The question here is which of 12 crystals that contain mercury has a Young's modulus of 39 GPa, within 1 GPa. I calculated the Young's modulus for one candidate at a time with SevenNet-0 in SevenNet.

For each candidate, the mean nearest-neighbour distance was already available from earlier calculations. These values are as follows.

| candidate | mean nearest-neighbour distance (Å) |
|---|---|
| Ba2Ca2Zn3HgO8 (P4/mmm) | 2.170 |
| Zn2Hg2Te3Se (Pmm2) | 2.666 |
| MgCd4HgS6 (Cm) | 2.542 |
| Zn6Hg2SeS7 (P3m1) | 2.389 |
| Zn3Cd6HgTe8Se2 (C2) | 2.727 |
| MgCd4HgSe4S2 (Cm) | 2.599 |
| Be7HgTe8 (Pm) | 2.465 |
| Mg2Hg2Te3Se (Pmm2) | 2.756 |
| Mg3HgS4 (P3m1) | 2.484 |
| MgHgO2 (Pmn2_1) | 2.059 |
| ZnCd6Hg3Te8Se2 (C2) | 2.782 |
| Zr3Nb3Hg2 (R-3) | 2.730 |

In earlier results for crystals that contain mercury, those with a larger mean nearest-neighbour distance mostly had a lower Young's modulus. I relied on this when choosing the next candidate. I began with ZnCd6Hg3Te8Se2, which gave 28 GPa. To bring the value up, I chose Zn2Hg2Te3Se, whose mean nearest-neighbour distance is smaller at 2.666 Å. Its result was 33 GPa. From the last two results, a linear estimate pointed to a mean nearest-neighbour distance of about 2.527 Å. Among the remaining candidates, MgCd4HgS6 was closest, with 2.542 Å, and its result was 41 GPa. I estimated the required mean nearest-neighbour distance at about 2.573 Å with a straight line through the last two points. MgCd4HgSe4S2, at 2.599 Å, was the closest match left and gave 39 GPa. With this result inside the tolerance, this crystal is the one sought, found after four runs.